We search 8 crystals that contain silicon for an electronic permittivity of 5.33, allowing 0.03 either way. One candidate at a time, the electronic permittivity is calculated with r2SCAN+D3(BJ) in the unnamed code. All calculations start from crystal structures relaxed with PBEsol.

Earlier calculations give us a starting point: the band gap of each candidate, shown in the table below.

| candidate | band gap (eV) |
|---|---|
| Ge2SiN4 (I-42d) | 3.11 |
| Si5GeN8 (I-4) | 4.23 |
| ZrHfSi3GeN8 (Pm) | 2.62 |
| Si3N4 (Fd-3m) | 4.01 |
| SiGe5N8 (I-4) | 2.74 |
| Si3N4 (I-43d) | 4.72 |
| HfSi3Ge2N8 (Pm) | 3.15 |
| Zr2HfSi3N8 (Pm) | 2.39 |

When choosing among crystals that contain silicon, it helps that a larger band gap has mostly gone with a lower electronic permittivity in earlier results for such crystals. We let this guide the search.

First up is Si3N4 (I-43d). Its electronic permittivity is 4.39.

The value lies below the target, so we turn to SiGe5N8, whose band gap of 2.74 eV is smaller. It comes out at 5.15.

We are too low, which points to a crystal with a smaller band gap. With 2.39 eV, Zr2HfSi3N8 fits, and it gives 5.73.

Drawing a straight line through the last two results, we expect the target near a band gap of 2.63 eV. The closest remaining candidate is ZrHfSi3GeN8, at 2.62 eV, which gives 5.32.

This is the crystal we were looking for.